The search looked for a formation energy of −1.1281 eV/atom, within 0.0800 eV/atom, among 14 crystals that contain tantalum. Each candidate was calculated in turn in SIESTA 5.4.2 at the LDA level. Below, each candidate is listed with its mean nearest-neighbour distance, taken from earlier calculations.

```
candidate	structure	mean nearest-neighbour distance (Å)
Ta2NbGe6	C222	2.6439
TaSO	Cmmm	2.1537
TaNbW2As8	Cm	2.5674
Ta3CN2	R32	2.2080
Li7TaSe6	R3	2.4828
NaTaO2	P6_3/mmc	2.1632
Ta3NbC4	Pmmm	2.2036
TaWSe4	P2/m	2.5590
TaV2SbO10	Pm	1.8001
Ta2WMoSi8	Cmm2	2.6116
ZrTaTeS3	P3m1	2.5512
ZrTaCN	R3m	2.2105
Zr2TiTaSi4	Pmm2	2.5966
Ta2WMoS8	Cm	2.4051
```

The search was guided by a trend seen earlier for crystals that contain tantalum: where the mean nearest-neighbour distance was larger, the formation energy was mostly higher as well.

1. Ta3CN2 was calculated first. Its formation energy was −1.3640 eV/atom.
2. The value lay below the target, so ZrTaCN, with a larger mean nearest-neighbour distance (2.2105 Å), followed. It gave −1.4934 eV/atom.
3. ZrTaCN went against the expected trend, moving away from the target, which showed that more than the mean nearest-neighbour distance mattered. To raise the value, Ta2WMoS8 was calculated next, its mean nearest-neighbour distance being 2.4051 Å and thus larger. The result was −1.3102 eV/atom.
4. Taking a linear estimate through the two latest results, the target corresponded to a mean nearest-neighbour distance of about 2.5985 Å. Zr2TiTaSi4 came nearest with 2.5966 Å and gave −0.5629 eV/atom.
5. The straight line through the last two points reached the target at a mean nearest-neighbour distance near 2.4518 Å. The next candidate was therefore Li7TaSe6, whose mean nearest-neighbour distance is 2.4828 Å. It gave −1.1166 eV/atom.

This was the crystal sought, and the search ended after five runs.